Calculations with PBEsol in VASP are used to locate the pressure at which LiCuAgS2 (I-4m2) has a density of 5.680 g/cm³, within 0.030 g/cm³. Calculations are available only at 0, 2, 4 and 8 GPa.

The search starts at 0 GPa, where the result is 5.169 g/cm³. So far the value is too low. It is known that pressure raises the density. The next run accordingly used 2 GPa and obtained 5.320 g/cm³.

A linear estimate from the last two runs places the target near 6.8 GPa. The closest setting that can be used is 8 GPa, and it yields 5.689 g/cm³. This satisfies the tolerance around the target 5.680 g/cm³, and the search concludes after three runs.